Locating the pressure that sets the volume per atom of Mg2ZnCdO4 (R3m)

The question was at which pressure the volume per atom of Mg2ZnCdO4 (R3m) comes to 10.43 Å³, within 0.01 Å³. We answered it with WC calculations in SIESTA. The accessible settings are restricted to 0, 1.5, 3 and 4.5 GPa.

We started at 1.5 GPa and obtained 10.33 Å³.

So far the result is too low. It is known that pressure lowers the volume per atom. The search therefore moves to 0 GPa. There the value is 10.44 Å³.

This lies within the tolerance of the target value. No further runs are needed.

Interpolating between the runs, exactly 10.43 Å³ would be reached at about 0.14 GPa.